## Search over biaxial strain in the (0001) plane for a chosen volume per atom in Hf6CoBi2 (P-62m)

Runs with PBE in VASP 6.6.1 are used to locate the biaxial strain in the (0001) plane at which the volume per atom of Hf6CoBi2 (P-62m) equals 21.9 Å³, within 0.1 Å³. Runs can be set up at -3, -1.5, 0, +1.5 and +3 %. Intermediate settings are not possible.

Initial setting -3 %. Result: 20.9 Å³. Value too low at this point. Because stretching a crystal usually gives it more volume, the correction points toward 0 %. Run at 0 %: 21.5 Å³. A straight line through the last two runs reaches the target at about +2.0 %. Nearest available setting +1.5 %: 21.9 Å³. That meets the target 21.9 Å³ within tolerance. Search stopped after three runs.